Among 8 crystals of space group P-43m, one with a band gap of 1.77 eV within 0.09 eV is sought. AM05 calculations in Elk treat one candidate at a time. The geometries were relaxed with PBEsol prior to these calculations.

Each candidate with its known mean atomic mass:

| candidate | mean atomic mass (u) |
|---|---|
| Ge3C5 | 34.7 |
| Be4Te3S | 56.4 |
| Na5Li3O4 | 16.6 |
| Cd4SeS3 | 78.1 |
| Si5Ge3 | 44.8 |
| Cd4Se3S | 89.8 |
| Ca4Cl5F3 | 32.9 |
| Be4TeS3 | 32.5 |

Earlier results for crystals of space group P-43m show that those with a higher mean atomic mass mostly have a smaller band gap. This trend guides the choice of candidates, and it applies only to crystals of space group P-43m. Cd4SeS3 comes first and gives 0.95 eV. Below target, so a lower mean atomic mass is needed. Be4Te3S, at 56.4 u, gives 1.76 eV. This crystal is the one sought, and the search ends after two runs.